**A search over crystals that contain scandium for a target volume per atom**

We have 12 crystals that contain scandium. We want one with a volume per atom of 24.7 Å³, give or take 0.6 Å³. Each candidate is calculated separately with PBEsol in VASP 6.6.1. The mean atomic mass is available for all candidates. Here are the values:

```
candidate            mean atomic mass (u)
Sc2HfN3 (Immm)                       51.7
NaSc2CuTe4 (P4/mmm)                  85.9
Ba3Sc2HfO9 (P-3m1)                   55.0
Sc4In2SbAs (P4/mmm)                  75.8
LaSc2S4Cl (P4/mmm)                   49.1
ScNbO2 (R-3m)                        42.5
Sc3Ga2InN6 (C2/m)                    39.4
ScGa2In3N6 (C2)                      51.1
Sc3Si6N11 (P4bm)                     22.9
BaSrScSbO6 (R3)                      48.8
ScVO4 (I4_1/a)                       26.6
Lu4ScAl2GaO12 (R3)                   53.0
```

Here is a rule of thumb for crystals that contain scandium. When the mean atomic mass is higher, the volume per atom is mostly larger, too. Earlier results support this, and we use it to choose. We calculate Sc4In2SbAs first and get 21.2 Å³. We fell short. So we pick NaSc2CuTe4, which has a higher mean atomic mass of 85.9 u. The result is 24.7 Å³. That is close enough to the target. This crystal is the one, and it took two runs to find.